There are 10 crystals of space group P-43m to choose from. We look for one with a mean nearest-neighbour distance of 1.7262 Å, within 0.0300 Å, calculating one candidate at a time with PET-MAD-S 1.6 in UPET 0.3.1. The mean atomic mass of every candidate is already known. The table lists it.

| candidate | mean atomic mass (u) |
|---|---|
| InB3N4 | 25.41 |
| Si7Ge | 33.65 |
| Si3Sn5 | 84.73 |
| Ge3Sn5 | 101.43 |
| Y3GaN4 | 49.06 |
| ZnCd3Te4 | 114.13 |
| AlIn3P4 | 61.92 |
| BaNaIn3P4 | 69.85 |
| In4AsN3 | 72.03 |
| MgZn3O4 | 35.56 |

In earlier results for crystals of space group P-43m, the mean atomic mass and the mean nearest-neighbour distance mostly rise together, so a higher mean atomic mass points to a larger mean nearest-neighbour distance. This rule informs the choice.

For Ge3Sn5, the first candidate, the calculation yields 2.6980 Å.

This is too high, so a crystal with a lower mean atomic mass comes next. It is InB3N4, with a mean atomic mass of 25.41 u, and it gives 1.7095 Å.

With this result the target is met within the tolerance. This crystal is the answer, and the search took two runs.